The question was at which biaxial strain in the (001) plane the volume per atom of CsAuTe (Pmma) would reach 38.0 Å³, within 0.1 Å³, and we answered it with PET-OMat-S+D3(BJ) calculations in UPET. Only the settings -3.6, -2.4, -1.2 and 0 % are admissible for the calculations.

Our first try was at 0 %, which came out at 39.2 Å³. Since stretching a crystal usually gives it more volume, and our value was too high, we went to −1.2 % next. It came out at 38.8 Å³. The linear estimate from the last two runs put the target at about −3.6 %, so we went to −3.6 %, the nearest available setting. That gave 38.0 Å³. That landed within the tolerance, which ended the search.